This section looks for a crystal among 13 crystals of four elements whose density is 3.6 g/cm³, give or take 0.3 g/cm³. Candidates are calculated one by one with PET-OMat-S in UPET. The mean atomic mass is already known for each candidate and is listed below.

| candidate | structure | mean atomic mass (u) |
|---|---|---|
| Zr2InFeCo | Cmmm | 82.4 |
| Mg2Zn2TeS3 | P3m1 | 50.4 |
| GeSb2Te2Se2 | I-4m2 | 104.2 |
| GaIn3Ag3Au | Amm2 | 116.8 |
| AlGa2SbP2 | I-4m2 | 58.4 |
| Sc3In4BN8 | P3m1 | 44.8 |
| Cs2CdPbBr6 | P4/mmm | 106.5 |
| CaBiCN | R3m | 68.8 |
| Sr2HfMnO6 | P4/mmm | 50.5 |
| NiPt7Si7Ge | Pm | 105.8 |
| HfPtRuSi2 | I-4m2 | 106.2 |
| HfAg2PbO4 | P-6m2 | 83.2 |
| Co2NiCuPt2 | Pmm2 | 105.0 |

Looking at earlier results for crystals of four elements, a higher mean atomic mass usually comes with a higher density. The search makes use of this.

The first candidate is CaBiCN, with a density of 4.7 g/cm³. That is too high, so we turn to a crystal with a lower mean atomic mass: AlGa2SbP2, whose mean atomic mass is 58.4 u. It gives 4.1 g/cm³. A linear estimate from the last two results points to a mean atomic mass near 49.7 u. The nearest remaining candidate is Mg2Zn2TeS3, at 50.4 u, which yields 3.5 g/cm³. This is the crystal we were looking for, so the search stops here.